# WMo3Se7S (single layer): setting the minimum direct gap by biaxial strain in its plane

At which biaxial strain in its plane does WMo3Se7S (single layer) reach a minimum direct gap of 1.73 eV, to within 0.02 eV? This is settled by GFN1-xTB calculations run in tblite. We can run at -2, -1, 0, +1 and +2 %, with nothing in between.

A first run is made at 0 % and gives 1.48 eV. That is too low, and one run does not show which way to move, so a second run goes at +2 %. It gives 1.25 eV. A straight line through the last two runs reaches the target near -2.2 %. The nearest available setting is -2 %, which gives 1.72 eV. Close enough to 1.73 eV. Done after three runs.